Calculations with PBEsol in the unnamed code are used to determine the share of Sb replaced by Au at which Sb (R-3m) attains a density of states near the Fermi level of 0.357 states/eV per atom, to within 0.010 states/eV per atom. The calculations, however, can be carried out only at the settings 0, 1.85, 3.12 and 6.25 %, and the answer must therefore be sought among these values.

Starting at 1.85 %, one obtains 0.306 states/eV per atom. The value is below the target, and a single run leaves open which way to go. A further run is therefore made at 6.25 %, with the result 0.464 states/eV per atom.

Drawing a straight line through the last two points, one expects the target near 3.3 %. The run at 3.12 %, the nearest setting to this, yields 0.358 states/eV per atom. The result falls within the tolerance of the target, and the search is complete after three runs.

The table below summarises the full sequence of runs just described, from the first to the last.

| share replaced (%) | DOS within 0.4 eV of the Fermi level (states/eV per atom) |
|---|---|
| 1.85 | 0.306 |
| 6.25 | 0.464 |
| 3.12 | 0.358 |